# Finding the share of Si replaced by V that sets the lattice parameter a of MgZnSi2O6 (R3)

Which share of Si replaced by V brings the lattice parameter a of MgZnSi2O6 (R3) to 4.839 Å? We accept results within 0.004 Å. Each run is done with UPET at the PET-OMat-S level. Runs can be done at 0, 7.14, 12.5 and 25 % and nowhere else. Any answer has to come from one of these settings.

We start at 7.14 %. The result is 4.820 Å. The result lies below the target. A second run at 0 % should show the direction. It gives 4.795 Å. A straight line through the last two runs reaches the target at about 12.6 %. The nearest available setting is 12.5 %, which gives 4.839 Å. That is within the tolerance of the target. The search ends here.